## Dependence of the mean nearest-neighbour distance of Pd (fcc) on thickness of a film with (110) faces

We searched for the thickness of a film with (110) faces at which the mean nearest-neighbour distance of Pd (fcc) equals 2.6616 Å to within 0.0030 Å. All runs used CHGNet 0.3.0 as implemented in the chgnet package. Runs can be performed at 4.2, 7, 9.7 and 12.5 Å, and at no other setting.

We started at 7 Å and obtained 2.7058 Å. Since one run alone gives no direction and the value was too high, a second run followed at 9.7 Å. It yielded 2.7136 Å.

The direction of the last step was wrong. A run on the other side, at 4.2 Å, gave 2.6615 Å. This meets the tolerance. In total, the search required three runs.